We look for the biaxial strain in the (0001) plane that brings the maximum zone-centre phonon frequency without LO shift of Li3P (P6_3/mmc) to 538.1 cm⁻¹ (tolerance 2.0 cm⁻¹), calculating with PBEsol+D3 in GPAW 26.7.0. Only a fixed set of settings can be run here: -2, -1, 0, +1 and +2 %.

We start at 0 % and get 509.4 cm⁻¹. That is too low. One run alone does not tell which way to go, so the next is at +2 %. It gives 506.7 cm⁻¹. That step went the wrong way, so the next run is on the other side, at -1 %. It gives 519.9 cm⁻¹. The last step helped but fell short, so we go on to -2 %, which gives 539.5 cm⁻¹. Close enough to the target of 538.1 cm⁻¹. The search ends after four runs. For exactly 538.1 cm⁻¹, interpolation between the runs gives roughly -1.93 %.

Below is a summary of the runs, in the sequence they were carried out.

```
strain (%)  max. phonon at Γ, no LO shift (cm⁻¹)
0                                          509.4
2                                          506.7
-1                                         519.9
-2                                         539.5
```